## Crystals that contain phosphorus: screening by effective hole mass

Among 14 crystals that contain phosphorus, one with an effective hole mass of 0.30 mₑ within 0.01 mₑ is sought. PBE calculations in VASP 6.6.1 treat one candidate at a time.

The following values of band gap come from earlier calculations on the candidates.

```
candidate,band gap (eV)
AlIn5P6 (P31m),0.868
ScAlGaBP4 (P1),0.845
Al2Ga4Sb2AsP3 (Cm),0.396
Al4As3P (P3m1),1.638
BP (zinc blende),1.243
Al2GaIn3As4P2 (C2),0.538
AlGaInP3 (Imm2),1.358
Al4Sb2AsP (R3m),0.400
Ga3As2P (P3m1),0.506
AlGaBP3 (Pm),0.886
Al5P4N (Imm2),0.613
Al3GaIn2P6 (P31m),1.549
Al8As7P (Pm),1.403
GaB3Sb2P2 (R3m),0.510
```

Within crystals that contain phosphorus, earlier data link a larger band gap with a larger effective hole mass in most cases. This guides the choice, and the rule is not applied beyond crystals that contain phosphorus.

1. Starting with AlGaBP3, the calculated effective hole mass is 0.28 mₑ.
2. The next candidate, BP, has a larger band gap of 1.243 eV and gives 0.28 mₑ.
3. Below target, so a larger band gap is needed. AlGaInP3, at 1.358 eV, gives 0.23 mₑ.
4. With AlGaInP3, the result moved the wrong way despite its band gap. Other factors play a part, and the search goes on. The next candidate, Al3GaIn2P6, has a larger band gap of 1.549 eV and gives 0.30 mₑ.

This matches the target of 0.30 mₑ within the tolerance, so the crystal is the one looked for.